Identifying a crystal with the target ionisation energy among films that contain aluminium

Candidates from 13 films that contain aluminium are calculated one by one with r2SCAN in the unnamed plane-wave code until one has an ionisation energy of 5.81 eV within 0.08 eV. The structures had been relaxed with PBE before these calculations.

The band gap of each candidate, known from earlier calculations, is listed below.

| candidate | crystal structure | film | band gap (eV) |
|---|---|---|---|
| La2AlFeO6(11-20) | R-3 | 11.1 Å | 1.4 |
| Al5P3N2(11-20) | R3m | 7.2 Å | 1.9 |
| AlInO3(11-20) | R3m | 6.6 Å | 2.1 |
| K2NaAlAs2(010) | Ibam | 22.7 Å | 1.2 |
| Al5InN6(10-10) | P31m | 14.4 Å | 2.9 |
| AlGaInBSb4(010) | Cm | 4.3 Å | 1.3 |
| Al4SiC2(11-20) | R-3m | 7.1 Å | 0.5 |
| AlBAs2(11-20) | R3m | 16.7 Å | 0.5 |
| Al3InSb2P2(010) | Cm | 4.2 Å | 2.0 |
| AlAgTe2(11-20) | R-3m | 8.2 Å | 2.5 |
| AlGa5N6(10-10) | P31m | 4.8 Å | 1.7 |
| TaAlN2O(010) | Cc | 6.1 Å | 1.7 |
| AlGaPN(11-20) | R3m | 7.0 Å | 0.9 |

The choice uses the trend found earlier for films that contain aluminium: a larger band gap mostly comes with a higher ionisation energy.

We start with La2AlFeO6(11-20), whose ionisation energy comes out as 5.49 eV. Being too low, the result calls for a larger band gap. AlGa5N6(10-10), with 1.7 eV, gives 5.77 eV. This is the crystal sought, and the search ends.